The question here is which biaxial strain in the (001) plane brings the density of InN (zinc blende) to 7.055 g/cm³, with a tolerance of 0.008 g/cm³. The runs were done with PBEsol in VASP 6.6.1. The set of possible settings is limited to -3, -2, -1 and 0 %.

We start at 0 % and obtain 6.891 g/cm³. The current result is too low. We know that stretching a crystal usually lowers its density, so we move to −2 %, and the value there is 6.992 g/cm³. A straight line through the last two runs reaches the target at about −3.2 %. The nearest available setting is −3 %, which gives 7.052 g/cm³. This result is close enough to 7.055 g/cm³, so we stop here.

The table below lists every run described above, in the order in which it was made.

| strain (%) | density (g/cm³) |
|---|---|
| 0 | 6.891 |
| −2 | 6.992 |
| −3 | 7.052 |